There are 12 crystals that contain rhodium. We need one with a mean nearest-neighbour distance of 2.7748 Å within 0.0200 Å. Each candidate is run separately with SevenNet-0 in SevenNet. The search starts from the known mean atomic mass of each crystal, listed here.

| candidate | mean atomic mass (u) |
|---|---|
| RhRu (P2/m) | 102.0 |
| Rh3Pb2S2 (R-3m) | 112.5 |
| Al9Rh2 (P2_1/c) | 40.8 |
| HfRhSn (P-62m) | 133.4 |
| Al5NiCu2Rh2 (C2/m) | 52.7 |
| RhRu5 (P-6m2) | 101.4 |
| CuRh (P3m1) | 83.2 |
| Co3Rh (Cu3Au type) | 69.9 |
| HfRhSb (half-Heusler) | 134.4 |
| Ba2Sr2RhIrO8 (Amm2) | 62.4 |
| Nb2Al5Cu2Rh5 (P4mm) | 68.7 |
| Fe2Rh2N (P4/mmm) | 66.3 |

Earlier results for crystals that contain rhodium show that a higher mean atomic mass mostly goes with a larger mean nearest-neighbour distance. This guides the choice. First candidate: HfRhSn. Its mean nearest-neighbour distance is 2.7378 Å. The result is below target. We move to a higher mean atomic mass and pick HfRhSb (134.4 u). Result: 2.7701 Å. This crystal fits the target 2.7748 Å. The search ends here, after two runs.